**Worked example: the share of Si replaced by Ge at which Si (diamond) reaches a given lattice parameter a**

Worked exercise: using Tersoff in LAMMPS, determine the share of Si replaced by Ge for which the lattice parameter a of Si (diamond) equals 5.4877 Å to within 0.0100 Å. We are restricted to the settings 0, 25, 62.5, 87.5 and 100 %, since runs are possible at these and at no others.

At 100 % the calculation gives 5.6567 Å.
The opening run, at an extreme setting, gave too high a value. That leaves settings on a single side. Next is 87.5 %, with a result of 5.6275 Å.
Drawing a straight line through the two most recent results, we expect the target near 28 %. We therefore run at 25 %, the closest setting to hand, and obtain 5.4862 Å.
We are within the tolerance, so the search is complete.